Which biaxial strain in the (0001) plane gives CaMg2As2 (P-3m1) a band gap of 1.076 eV, to a tolerance of 0.010 eV? Runs with PBEsol in VASP 6.6.1 settle the question. The settings open to calculation are restricted to -0.8, 0, +0.8 and +1.6 %.

At 0 %, the starting point, the result is 1.142 eV. The value exceeds the target. As one run does not reveal the direction, +0.8 % is tried next, giving 1.072 eV. The result meets the target within the tolerance, and the search stops here, after two runs. Exactly 1.076 eV would correspond, on interpolation between the runs, to about +0.754 %.